# Searching films with (10-10) faces for one with the wanted electron affinity

To find which of 12 films with (10-10) faces has an electron affinity within 0.07 eV of 2.09 eV, I calculated the candidates in turn with r2SCAN, using GPAW 26.7.0. I should mention that the geometries were relaxed beforehand with PBE. The table below lists the band gap of each candidate, which I took from earlier calculations.

```
candidate             crystal structure              film  band gap (eV)
AlGa5N6(10-10)                     P31m             4.8 Å            1.7
Si(10-10)                           R-3   3.4 Å, H-capped            3.0
GaN(10-10)                     wurtzite            13.9 Å            1.9
CdTe(10-10)                    wurtzite            16.2 Å            1.5
HgS(10-10)                     wurtzite             3.7 Å            1.2
SiC(10-10)                     wurtzite  13.4 Å, H-capped            3.0
AlGa2In3As3P3(10-10)               P31m            18.5 Å            1.1
ZnS(10-10)                     wurtzite            13.3 Å            2.7
CsInI2(10-10)                     P-3m1             9.0 Å            3.0
SiGe(10-10)                    wurtzite  10.3 Å, H-capped            1.1
CuCl(10-10)                    wurtzite            16.6 Å            1.2
GaP(10-10)                     wurtzite            13.4 Å            1.7
```

From what we already know about films with (10-10) faces, a smaller electron affinity usually comes with a larger band gap. That guided the next pick. The first candidate was AlGa5N6(10-10). Its electron affinity is 4.09 eV. Too high. Next I took SiC(10-10), whose band gap is larger (3.0 eV), and got 2.09 eV. The calculation for SiC(10-10) gives 2.09 eV, which meets the target. That was after two runs.